The aim here is to find the biaxial strain in the (0001) plane at which CdTiO3 (R-3) has a density of 5.521 g/cm³, give or take 0.010 g/cm³, using calculations with MACE-MPA-0 in MACE 0.3.16. The calculations can only be run at a fixed set of settings, however: -2, -1, 0, +1 and +2 %.

The first run, at -1 %, gives 5.709 g/cm³.

At this point the value is too high. It is well established that stretching a crystal usually lowers its density, so +1 % is the sensible next step. It gives 5.588 g/cm³.

The linear estimate from the two latest runs is about +2.1 %. Running at +2 %, the nearest possible setting, gives 5.526 g/cm³.

Close enough to the target of 5.521 g/cm³, that result ends the search.